Among 9 crystals of space group P6_3/mmc, we look for a Debye temperature of 695.6 K within 30.0 K. Candidates are run one after another with MACE-MPA-0 in MACE 0.3.16.

Below, every candidate appears with its known mean atomic mass.

| candidate | mean atomic mass (u) |
|---|---|
| AlN | 20 |
| Zn2AlInO5 | 39 |
| CrBeN2 | 22 |
| La2MgPb | 127 |
| Nb4Al3C6 | 40 |
| Ti2Zn | 54 |
| VB2 | 24 |
| TiCrN2 | 32 |
| In2CuSn3 | 108 |

Guiding the search is a trend seen earlier in crystals of space group P6_3/mmc, whose members with a higher mean atomic mass mostly show a lower Debye temperature.

The first candidate is Zn2AlInO5, with a Debye temperature of 448.1 K. The value lies below the target. Next is AlN, whose mean atomic mass of 20 u is lower, and it gives 927.8 K. The linear estimate from the last two results is a mean atomic mass of about 29 u. TiCrN2, with 32 u, is nearest among those left and gives 666.9 K. That matches the target of 695.6 K, and the search among crystals stops here.